Mean nearest-neighbour distance of ZrHf3O8 (I-42m) as a function of biaxial strain in the (001) plane

For ZrHf3O8 (I-42m), the biaxial strain in the (001) plane is sought that gives a mean nearest-neighbour distance of 2.072 Å, with a tolerance of 0.002 Å. All runs use PBEsol in the unnamed code. No setting other than -2, -1, 0, +1 and +2 % can be used in the runs.

An initial run at 0 % returns 2.063 Å.
The current result is too low. It is known that stretching a crystal usually moves its atoms apart, so the search moves to +2 %, where the value is 2.083 Å.
The last two runs, joined by a straight line, place the target at about +0.9 %. At +1 %, the nearest setting available, the result is 2.073 Å.
With this result inside the tolerance, the search is concluded.